At which share of In replaced by Ga does the volume per atom of InAs (zinc blende) come to 25.246 Å³, within 0.300 Å³? This was determined from PET-OMat-S calculations in UPET 0.3.1. Only a fixed set of settings can be used for the runs, namely 0, 25, 50, 75 and 100 %.

Starting at 50 %, the result is 26.689 Å³. As the result is too high and the direction is not yet clear from one point, 25 % was tried as well. This gives 28.140 Å³.

A straight line through the last two runs reaches the target at about 75 %. The nearest available setting is 75 %, which gives 25.259 Å³. With this, the tolerance is satisfied and the search was stopped.